# A prescribed strain normal to the plane for Ta2NbO6 (P-3m1) and the biaxial strain in the (0001) plane required to reach it

The biaxial strain in the (0001) plane at which the strain normal to the plane of Ta2NbO6 (P-3m1) attains -1.76 %, to within 0.40 %, is to be determined. For this purpose, calculations are carried out with PBE using the unnamed code. The settings open to calculation are restricted to -2.4, -1.2, +1.2 and +2.4 %.

The search is begun at +2.4 %, where -3.13 % is obtained.

The value obtained so far is too low. Since a crystal that is stretched in a plane usually gets thinner across it, the next run is made at +1.2 %, which gives -1.61 %. Since this falls within the tolerance, the search is complete, two runs having been made.